**Determination of the pressure at which Ti5Si3Ge2 (P2/m) attains a target lattice parameter b**

The question addressed was at which pressure the lattice parameter b of Ti5Si3Ge2 (P2/m) attains 2.7453 Å, within 0.0010 Å. It was answered by PBEsol calculations performed with Quantum ESPRESSO. For this search, computations are limited to the settings 0, 1.5, 3 and 4.5 GPa.

The search was started at 0 GPa. The result was 2.7649 Å. So far the result is too high. It is known that pressure usually shortens the lattice parameters. Accordingly, 3 GPa is chosen as the next setting, and 2.7447 Å is obtained.

This lies within the tolerance, and the search is ended. Interpolation between the runs places the exact target of 2.7453 Å at about 2.91 GPa.